The question here concerns Si3Ge3C2 (Pmm2): for what biaxial strain in the (001) plane is its volume per atom equal to 15.99 Å³, within 0.03 Å³? I address it with PBEsol, as implemented in GPAW. The available data are limited to the settings 0, +1.2, +2.4 and +3.6 %.

I started the search at 0 %, where the value comes out as 15.62 Å³.
The search has so far produced a value that is too low. As stretching a crystal usually gives it more volume, the setting to try next is +1.2 %. Its result is 15.82 Å³.
A linear estimate from the last two results places the target near +2.2 %. I therefore ran at +2.4 %, the closest setting available, which gives 16.01 Å³.
That is close enough to 15.99 Å³, and the search is complete.